Finding the strain along [001] under uniaxial stress that gives Zn2HgTe3 (P1) a chosen band gap

This section determines the strain along [001] under uniaxial stress that brings the band gap of Zn2HgTe3 (P1) to 0.821 eV within 0.008 eV. The calculations use r2SCANh in the unnamed plane-wave code. We take the crystal structures from relaxations carried out beforehand with r2SCAN. We can run the calculation only at -2.4, -1.2, 0, +1.2 and +2.4 %.

We begin at +1.2 % and obtain 0.883 eV. The result lies above the target. Since a single run does not show the direction, we try 0 % next and obtain 0.962 eV. Drawing a straight line through the last two results, we expect the target at about +2.1 %. The nearest setting we can use is +2.4 %, which yields 0.825 eV. The result is close enough to the target of 0.821 eV, so no further run is needed.